Searching crystals of three elements for a target minimum direct gap

One at a time, candidates from 11 crystals of three elements are calculated with PBEsol in VASP 6.6.1 until one shows a minimum direct gap of 1.06 eV, within 0.04 eV.

For all candidates, the mean atomic mass is known beforehand. It is listed below.

```
candidate  structure  mean atomic mass (u)
Li2AuCl3       P-3m1                  52.9
AgBiSe2         P3m1                 118.7
CsBiTe2         R-3m                 149.3
Ga6AsP5         C222                  54.0
CuBO2         P2_1/c                  26.6
HfGe2N4       P2_1/m                  54.3
B3SbAs2         P3m1                  50.7
Ga2PbO4         Ama2                  58.7
ZrGeO4        Pmn2_1                  38.0
Ga2Se2S           Cm                  65.9
CaGa2As2      P2_1/c                  65.9
```

Previous results for crystals of three elements show mean atomic mass and minimum direct gap mostly moving in opposite directions, those with a higher mean atomic mass having a smaller minimum direct gap. This guides the selection.

1. CaGa2As2 is taken first, with a result of 1.12 eV.
2. Since the value is too high, AgBiSe2 is chosen next for its higher mean atomic mass of 118.7 u. It yields 1.04 eV.

The value matches 1.06 eV within the tolerance, so this is the crystal sought.